Choosing the biaxial strain in the (001) plane for a wanted volume per atom of La2P (I4/mmm)

Question: at which biaxial strain in the (001) plane does the volume per atom of La2P (I4/mmm) reach 25.942 Å³, within 0.040 Å³? Calculations with LDA in CP2K answer it. We can run at -2.25, -1.5, -0.75 and 0 % only.

A first run at -1.5 % yields 25.682 Å³. Stretching a crystal usually gives it more volume. With the current value too low, the next setting is -0.75 %, which yields 25.954 Å³. That is close enough to the target of 25.942 Å³, and the search stops after two runs. By interpolation between runs, the value 25.942 Å³ falls at about -0.783 %.